## Finding a crystal with the wanted lattice thermal conductivity at 300 K among crystals of space group I-4

Among 12 crystals of space group I-4, we want one whose lattice thermal conductivity at 300 K comes to 7 W/(m K), within 1 W/(m K). Calculations run one candidate at a time with PBEsol in the unnamed plane-wave code.

The table below lists the Debye temperature for each candidate, taken from earlier calculations.

| candidate | elastic Debye temperature (K) |
|---|---|
| ZnAu2GeTe4 | 172.28 |
| ZnAg2GeTe4 | 182.49 |
| Al4GaN5 | 823.01 |
| Al4GaAs5 | 368.92 |
| GaCuHg2Se4 | 195.65 |
| Tl2CuAgTe4 | 149.81 |
| Zn2GeSnAs4 | 293.73 |
| HfGe2SnO8 | 481.87 |
| ZrHfGe2O8 | 549.34 |
| Al4GaP5 | 504.84 |
| GaCuHg2S4 | 234.16 |
| ZnCu2GeSe4 | 274.48 |

Among crystals of space group I-4, a higher Debye temperature has mostly gone with a higher lattice thermal conductivity at 300 K in earlier results. We use that to guide the choice.

To start, we calculate Al4GaAs5 and get 39 W/(m K). The value lies above the target, and Tl2CuAgTe4, whose Debye temperature of 149.81 K is lower, is tried next. The result is 3 W/(m K). Following a straight line through the two latest results, we aim for a Debye temperature of about 174.16 K. That points to ZnAu2GeTe4 (172.28 K), which gives 1 W/(m K). With ZnAu2GeTe4, the result went the wrong way despite the rule of thumb. The Debye temperature is not the whole story, but we continue. Since we fell short, the next candidate is GaCuHg2S4, whose Debye temperature is higher at 234.16 K. It comes out at 2 W/(m K). Below the target. ZnCu2GeSe4 has a higher Debye temperature, 274.48 K, and gives 7 W/(m K). That matches the target of 7 W/(m K), and the search ends after five runs.